The question to be answered is at which biaxial strain in its plane the ionisation energy of GeTe (single layer) reaches 4.3 eV, within 0.1 eV. It is answered by calculations with r2SCAN in GPAW 26.7.0. The settings at which a calculation may be performed are restricted to -1, 0, +1 and +2 %.

The search is begun at +2 %, where 4.6 eV is found. At the first setting, which lies at one end of those available, the value is too high. It follows that the next candidate is +1 %. This run gives 4.5 eV. Drawing a straight line through the two most recent results places the target at about -1.0 %. The calculation is carried out at -1 %, the setting closest to this, giving 4.1 eV. If the last two points are joined by a straight line, the target is met at roughly 0.0 %. At 0 %, the nearest setting that can be used, the result is 4.3 eV. The target of 4.3 eV is thus met within the tolerance, and the search is complete after four runs.